### Adjusting share of S replaced by Se to reach a set lattice parameter a for NbS (WC type)

Question: at which share of S replaced by Se does the lattice parameter a of NbS (WC type) reach 3.3069 Å, within 0.0020 Å? Answered by calculations with MACE-MPA-0 in MACE. The calculations can be done at 0, 3.7, 5.56 and 12.5 % and at no other settings.

Run 1, at 0 %, gives 3.2947 Å. The starting setting was the end of the available range, and its value was too low. The search can move in one direction only. Next: 5.56 %, giving 3.3015 Å. A linear estimate gives about 10.0 %. Run at 12.5 %, nearest possible: 3.3117 Å. The target 3.3069 Å falls between the results of the neighbouring settings 5.56 % and 12.5 %. Neither is within tolerance. Best available: 12.5 %, 3.3117 Å. By linear interpolation the target would be reached near 9.2 %.